## Finding the thickness of a film with (11-20) faces that gives AlInSbAs (P3m1) its desired electron affinity

At which thickness of a film with (11-20) faces does the electron affinity of AlInSbAs (P3m1) reach 3.83 eV, within 0.03 eV? Calculations with N12 in VASP 6.6.1 are used to answer this question. The atomic positions and cell shapes come from a prior relaxation at the HSE06 level. Calculations are available only at the following settings: 4.3, 8.6, 13 and 17.3 Å.

An initial run is made at 17.3 Å, and it gives 3.98 eV. Since the first run already used an extreme setting and its result came out too high, there was no choice about the direction of the next step. That step was 8.6 Å, with a result of 3.61 eV.

Since the target falls between the values found at 8.6 Å and 17.3 Å, a setting in between, 13 Å, is tried next. The result is 3.84 eV. With this result inside the tolerance, the search is complete after three runs.

For reference, all of the runs discussed so far are collected in the following table, in the sequence in which they were made.

| thickness (Å) | electron affinity (eV) |
|---|---|
| 17.3 | 3.98 |
| 8.6 | 3.61 |
| 13 | 3.84 |